Out of 11 crystals that contain gadolinium, which one has a maximum atomic spin moment of 6.86 μB within 0.01 μB? Candidates are calculated one at a time with PBE+U in VASP 6.6.1 to answer this. The table below lists the volume per atom for each candidate, taken from earlier calculations.

| candidate | structure | volume per atom (Å³) |
|---|---|---|
| GdGa4Co | Cmcm | 17.48 |
| Gd2Mn17C3 | R-3m | 12.12 |
| GdFe2Ru2Ge2 | Pnnm | 15.59 |
| GdMg8In4 | C2/m | 23.86 |
| GdWBC | Pnma | 14.51 |
| Ba2GdReO6 | Fm-3m | 15.44 |
| Eu2GdNi7B2 | P6_3/mmc | 14.00 |
| Li2GdZn9 | C2/m | 15.92 |
| GdGa2Pt2 | P4/nmm | 18.94 |
| Gd3Ga2Co6 | Im-3m | 16.25 |
| GdIn3Au3 | Pmmn | 23.29 |

The choice of candidates is guided by earlier results for crystals that contain gadolinium, in which a larger volume per atom has mostly gone together with a larger maximum atomic spin moment.

First up is GdFe2Ru2Ge2, with a result of 6.95 μB.

The result is too high, so a crystal whose volume per atom is smaller comes next. That is Gd2Mn17C3 (12.12 Å³), which gives 6.86 μB.

This is the crystal we were looking for, so the search stops here.